We looked for a crystal among 13 crystals of space group Cc whose effective hole mass is 1.4 mₑ, within 0.1 mₑ, calculating one candidate at a time using r2SCAN in VASP.

For reference, here is the band gap of every candidate, taken from previous calculations.

| candidate | band gap (eV) |
|---|---|
| AgHgBiS3 | 1.44 |
| GaAl3As4 | 1.79 |
| Si2Ge3Sn | 0.64 |
| Ga2InAsP2 | 1.33 |
| NbVO5 | 2.34 |
| GaIn2AsP2 | 0.97 |
| Ga3As2P | 1.39 |
| AlInS3 | 2.20 |
| Cu2SiSe3 | 0.69 |
| AlAgSeS | 2.11 |
| AlCuSeS | 1.90 |
| AlAuSeS | 1.88 |
| AgHgPS3 | 1.41 |

Among crystals of space group Cc, a larger band gap has mostly gone with a larger effective hole mass in earlier results, and the search uses this.

The first candidate is Cu2SiSe3, whose effective hole mass comes out at 0.3 mₑ.

The value falls short, which points to a crystal with a larger band gap. Next is AgHgPS3 (1.41 eV), giving 1.4 mₑ.

That settles it. This crystal is the one looked for, after two runs in total.